Using the biaxial strain in the (0001) plane to reach a given maximum zone-centre phonon frequency without LO shift for Ge (P6_3/mmc)

Using CP2K with PBE, we search for the biaxial strain in the (0001) plane at which the maximum zone-centre phonon frequency without LO shift of Ge (P6_3/mmc) equals 277.3 cm⁻¹ within 0.9 cm⁻¹. Calculations are possible at -3, -2, -1 and 0 %, but not at any setting in between.

Starting at -1 %, we obtain 283.8 cm⁻¹.
Since the value is too high and one run cannot indicate the direction, we try -2 % next. This gives 288.3 cm⁻¹.
From a straight line through the two most recent points, the target lies near +0.4 %. At 0 %, the nearest available setting, the result is 277.7 cm⁻¹.
As this falls within the tolerance, we stop the search, having made three runs in total.